The target is a maximum zone-centre phonon frequency without LO shift of 691.43 cm⁻¹ for GaN (wurtzite), to within 0.70 cm⁻¹. The setting varied is strain along [0001] under uniaxial stress, and each run uses PBEsol in VASP. Of all possible settings, only -1.5, -1, -0.5 and 0 % are covered by calculations.

The search begins at 0 %, with a result of 677.13 cm⁻¹.

Too low a value at the very first setting, which lies at one end of the range, leaves settings on one side only. Of these, -1 % is tried next and gives 686.14 cm⁻¹.

On a straight line through the previous two results the target falls at about -1.59 %. Running at -1.5 %, the nearest setting, gives 690.99 cm⁻¹.

The search is complete after three runs, since the result lies within the tolerance.